Goal: find the pressure that brings the basal-plane Drude plasma energy of TaAl3 (I4/mmm) to 1.962 eV within 0.004 eV, using PBEsol calculations in Quantum ESPRESSO. Runs are available only at 0, 4, 8 and 16 GPa.

At 0 GPa the result is 1.952 eV. I began at one end of the available settings. The value was too low, so the only settings left to try were on one side, and I continued with 4 GPa. It gave 1.962 eV. The result is within tolerance of the target, so no further runs are needed. Total: two runs.